# Identification of a crystal with a given minimum direct gap from among crystals of space group P3m1

Using PBEsol in Quantum ESPRESSO, the minimum direct gap is calculated for one candidate after another, in order to find which of 13 crystals of space group P3m1 reaches 0.904 eV within 0.100 eV. Earlier calculations provide the volume per atom for every candidate, as shown below.

```
candidate  volume per atom (Å³)
LaYTe3                    33.65
YAl2N3                    12.75
KAgB2H8                   12.81
B2SbP                     14.59
NaAgB2H8                  11.14
LiAgB2H8                   9.57
BaGaSnH                   23.25
SrGaSiH                   18.02
MgZnCdSe3                 25.52
MgCdHgS3                  24.24
NaYSO                     24.93
Zn2HgTe3                  30.10
AlGaSbAs                  25.84
```

The choice is guided by earlier results for crystals of space group P3m1: where the volume per atom is larger, the minimum direct gap mostly takes a smaller value.

The first crystal calculated is LiAgB2H8, with a result of 3.479 eV.

To lower the result, the search moves to a larger volume per atom: NaYSO, with 24.93 Å³, gives 3.389 eV.

Since the value is too high, a candidate with a larger volume per atom is chosen, namely LaYTe3 (33.65 Å³). The calculation gives 0.925 eV.

The search is thus complete: this crystal meets the requirement within the tolerance.